The task is to find, among 14 crystals of four elements, the one with a mean nearest-neighbour distance of 2.31 Å within 0.03 Å. Calculations with r2SCAN in the unnamed code treat the candidates one by one.

Below, the table shows the mean atomic mass of each candidate, available beforehand.

```
candidate	structure	mean atomic mass (u)
Ga4GeSb2Se	I-42m	84.25
Al2Ga3InSb6	Cm	92.38
ZrTa2Nb2N5	R3m	70.90
Ga2In2Sb3P	Cm	95.67
Sn4TeSe2S5	Cm	76.72
TaNbAl2O8	Cm	37.98
Ni2PtSi2Ge	Pmm2	73.54
NbMo2CN2	P3m1	54.14
Si2Sn2Se7S	P1	73.20
YSc4InN6	Pm	38.97
ZrHf2TiO8	I-4	52.01
Ba2TaBiO6	C2/m	76.06
La2Pd4As3P	Amm2	95.92
K2NaAlAs2	Ibam	46.34
```

In earlier results for crystals of four elements, the mean nearest-neighbour distance is mostly larger when the mean atomic mass is higher. The candidates are chosen with this in mind.

1. The search starts with Al2Ga3InSb6, whose mean nearest-neighbour distance comes out at 2.67 Å.
2. The result exceeds the target. The search moves to a lower mean atomic mass and takes Si2Sn2Se7S (73.20 u), which gives 2.29 Å.

This matches the target of 2.31 Å, and the search ends after two runs.